Using MACE 0.3.16 with MACE-MPA-0+D3(BJ), we search for the biaxial strain in the (001) plane that brings the maximum zone-centre phonon frequency without LO shift of LiH3CO3 (Pna2_1) to 3423.7 cm⁻¹ within 0.7 cm⁻¹. Calculations are available only at -1.5, -1, -0.5 and 0 %.

The first run, at 0 %, gives 3414.1 cm⁻¹.

Since the first run used an end setting and fell short, the remaining candidates lie on one side only. The next run, at -1 %, gives 3423.9 cm⁻¹.

This satisfies the tolerance, and the search is complete after two runs.

An exact 3423.7 cm⁻¹ would follow at about -0.980 %, interpolated between runs.